This search targets a longitudinal speed of sound of 3.26 km/s (within 0.10 km/s) among 9 crystals that contain magnesium. I calculate candidates one by one with PBEsol in GPAW. For guidance, the table below gives the known mean atomic mass of each candidate.

| candidate | mean atomic mass (u) |
|---|---|
| Mg6BiAs3 (Cm) | 57.96 |
| SrMgO2 (P4/mmm) | 35.98 |
| MgZnSeS (P3m1) | 50.18 |
| Li2MgPb (P6_3/mmc) | 61.35 |
| MgCdTe2 (P-4m2) | 97.98 |
| MgGeN2 (R3m) | 31.24 |
| CsKMgSe2 (P-4m2) | 70.85 |
| MgZn2Se3 (P3m1) | 65.33 |
| MgS (wurtzite) | 28.18 |

In earlier results for crystals that contain magnesium, candidates with a higher mean atomic mass mostly showed a lower longitudinal speed of sound. I choose the next candidate accordingly.

For the first candidate, Li2MgPb, the calculation gives 3.55 km/s. Since the value is too high, the next candidate should have a higher mean atomic mass. I take MgZn2Se3 (65.33 u), which yields 4.37 km/s. Against expectation, MgZn2Se3 moves the result away from the target. The mean atomic mass clearly does not tell the whole story. Since the value is too high, the next candidate should have a higher mean atomic mass. I take CsKMgSe2 (70.85 u), which yields 3.25 km/s. The value agrees with 3.26 km/s within the tolerance, so this crystal is the answer to the search.